Out of 13 crystals that contain germanium, we want the one with a minimum direct gap of 3.156 eV within 0.100 eV. The minimum direct gap comes from PBE calculations in CP2K, done candidate by candidate. Before starting, it helps to have the mean nearest-neighbour distance of each candidate at hand. These values come from earlier calculations:

```
candidate        mean nearest-neighbour distance (Å)
MgZnSiGeO6 (R3)                               1.8696
ZrSi2Ge3 (P3m1)                               2.4700
GeSnTeS (Cm)                                  2.6820
Si5Ge9 (R3m)                                  2.4309
Si3Ge (Fmm2)                                  2.3801
Si5Ge3 (Amm2)                                 2.3938
GeC (wurtzite)                                1.9984
Ge5SnN8 (Pm)                                  1.8741
Ge2CO6 (C222)                                 1.5606
Si11Ge (C2)                                   2.3687
GeO2 (P6_422)                                 1.7562
ZrGePbO6 (P2)                                 1.8579
GeSn3O8 (P2)                                  1.9991
```

A useful guide for crystals that contain germanium: in earlier results, a larger mean nearest-neighbour distance mostly came with a smaller minimum direct gap. We choose candidates with this in mind. We start with GeC, which gives 2.888 eV. Too low. The next candidate is Ge5SnN8, with a smaller mean nearest-neighbour distance of 1.8741 Å, and it gives 1.245 eV. With Ge5SnN8 we went further from the target instead of closer. The mean nearest-neighbour distance clearly does not decide everything, but we continue. To bring the value up we choose a smaller mean nearest-neighbour distance: Ge2CO6 has 1.5606 Å and gives 3.111 eV. This is close enough to the target of 3.156 eV, and the search ends with this crystal after three runs.